The target is a volume per atom of 10.62 Å³ for AlN (wurtzite), within 0.02 Å³. We calculate with PBEsol in Quantum ESPRESSO to locate the biaxial strain in the (0001) plane that gives it. Runs are available at -1, 0, +1 and +2 % and at no other setting.

At 0 %, the first calculation yields 10.48 Å³.

It is known that stretching a crystal usually gives it more volume. As the present result is too low, the search continues with +1 % and finds 10.62 Å³.

The value is close enough to the target, so the search concludes after two runs.